**Which of the crystals of space group Cmcm that contain oxygen has the wanted minimum direct gap**

This entry searches 10 crystals of space group Cmcm that contain oxygen for one with a minimum direct gap of 6.68 eV, within 0.10 eV. Each candidate is calculated in turn with HSE06@PBE in GPAW. All calculations start from structures that had already been relaxed with PBEsol.

For every candidate, the mean atomic mass is known in advance. Here it is:

| candidate | mean atomic mass (u) |
|---|---|
| MgSn2O5 | 42.71 |
| AgNbO3 | 49.75 |
| Na2SnO3 | 35.45 |
| LiH2IO | 30.37 |
| Li2SeO4 | 22.41 |
| NaH2ClO | 15.29 |
| LiH2ClO | 12.08 |
| SrAgPO4 | 41.49 |
| LiH2BrO | 20.97 |
| Y3TaO7 | 50.88 |

Earlier results for crystals of space group Cmcm that contain oxygen show that those with a higher mean atomic mass mostly have a smaller minimum direct gap, which helps guide the choice.

1. The search starts with LiH2BrO, which gives 5.84 eV.
2. The value falls short, so the search turns to LiH2ClO, whose mean atomic mass is lower at 12.08 u. Its result is 7.08 eV.
3. A linear estimate based on the last two results gives a mean atomic mass of about 14.95 u. Since NaH2ClO is nearest among those left, at 15.29 u, it is calculated next and gives 6.64 eV.

This crystal is within the tolerance, and the search is complete.